MgCdSe2 (I-42d): adjusting thickness of a film with (110) faces to reach a set minimum direct gap

This search aimed to find the thickness of a film with (110) faces that brings the minimum direct gap of MgCdSe2 (I-42d) to 2.4 eV, within 0.1 eV. All runs used PBEsol in GPAW. Runs were only possible at 4.2, 6.4, 8.5 and 10.6 Å.

The first run, at 6.4 Å, gave 2.1 eV. Too low. With only one point the direction was unclear, so we ran a second calculation at 10.6 Å, which gave 1.9 eV. Wrong direction. We switched to the other side with a run at 4.2 Å, which gave 2.4 eV. That result met the target of 2.4 eV, and no further runs were made.

Below, the runs described so far are listed in the order they were carried out.

```
thickness (Å),minimum direct gap (eV)
6.4,2.1
10.6,1.9
4.2,2.4
```